We search 12 crystals of space group I-4m2 for one with an effective electron mass of 0.334 mₑ, within 0.010 mₑ, and calculate the effective electron mass with PBEsol in VASP 6.6.1 for one candidate at a time.

The table shows the band gap of every candidate, taken from earlier calculations.

| candidate | band gap (eV) |
|---|---|
| MgCd4Se5 | 0.8 |
| AlIn2P3 | 1.3 |
| Be4CdSe3S2 | 2.0 |
| MgCd2Te3 | 1.2 |
| KLiHgTe2 | 0.5 |
| AlIn2AsP2 | 0.9 |
| Al2InAs3 | 1.0 |
| Sc5Al2InN8 | 2.3 |
| LaTaGe2O8 | 3.0 |
| GaB2P3 | 0.4 |
| MgZn2Te3 | 1.4 |
| Al3Ga4As6P | 1.0 |

The search relies on earlier results for crystals of space group I-4m2, in which a larger band gap mostly comes with a larger effective electron mass.

We start with MgCd2Te3, which gives 0.098 mₑ. The last value lies below the target, so the next candidate needs a larger band gap. We choose Sc5Al2InN8 (2.3 eV), which gives 0.353 mₑ. A linear estimate from the last two results suggests a band gap of roughly 2.2 eV. The closest remaining candidate is Be4CdSe3S2, with 2.0 eV, whose calculation yielded 0.343 mₑ. This is the crystal in question, and the search ends after three runs.